This entry searches 10 crystals of three elements for a maximum zone-centre phonon frequency without LO shift of 190.71 cm⁻¹ within 20.00 cm⁻¹, calculating one candidate at a time by TPSS in VASP.

The mean nearest-neighbour distance of each candidate is known from earlier calculations and is listed below.

```
candidate     structure  mean nearest-neighbour distance (Å)
GeSnO4             Cmmm                               1.9487
In3SbP2           I-4m2                               2.6423
Al2SbAs             R3m                               2.5316
Ge3SeS2          I4/mmm                               2.6930
YAlN2              R-3m                               2.2145
Al2SbAs           P-4m2                               2.5492
GaAlSb2           P-4m2                               2.6791
SnSiO4               Pc                               1.7429
Pb2SeS           P4/mmm                               3.0484
MgAgSn     half-Heusler                               2.8148
```

Earlier results for crystals of three elements show that those with a larger mean nearest-neighbour distance mostly have a lower maximum zone-centre phonon frequency without LO shift, and I use this to guide the choice.

1. The first candidate is Pb2SeS, and its maximum zone-centre phonon frequency without LO shift comes out as 94.91 cm⁻¹.
2. The result stays under the target, so the next candidate should have a smaller mean nearest-neighbour distance. For MgAgSn, with 2.8148 Å, I get 192.98 cm⁻¹.

This crystal meets the target of 190.71 cm⁻¹, so the search ends here.